**Finding the biaxial strain in the (110) plane at which HfC (rock salt) reaches a target volume per atom**

We sought the biaxial strain in the (110) plane at which the volume per atom of HfC (rock salt) reaches 12.382 Å³, within 0.020 Å³, using PBEsol calculations in VASP. Within this study, runs can be made at -1, -0.5, 0, +0.5 and +1 % and at no other setting.

Starting from 0 %, we obtain 12.208 Å³. At this stage the result was too low. It is known that stretching a crystal usually gives it more volume, so +0.5 % was chosen next, giving 12.299 Å³. From a straight line through the two most recent points, the target lies at roughly +0.96 %. At +1 %, the closest setting available, we obtain 12.391 Å³. Since this result is within the tolerance, no further runs were needed. In total, the search took three runs.